### On the biaxial strain in the (0001) plane required for a target band gap in K3Li3AsP (R3m)

At which biaxial strain in the (0001) plane the band gap of K3Li3AsP (R3m) reaches 1.07 eV, within 0.01 eV, is determined below by a series of PBE calculations in CP2K 2026.2. Structural relaxation preceded the calculations and was carried out with PBEsol. The available runs are restricted to the settings -0.8, 0, +0.8 and +1.6 %.

The search starts at 0 %, where the result is 1.11 eV.

This is above the target, and a single run does not show in which direction to move. A second run is therefore made at +0.8 %. It gives 1.07 eV.

This meets the target within the tolerance, and the search is concluded.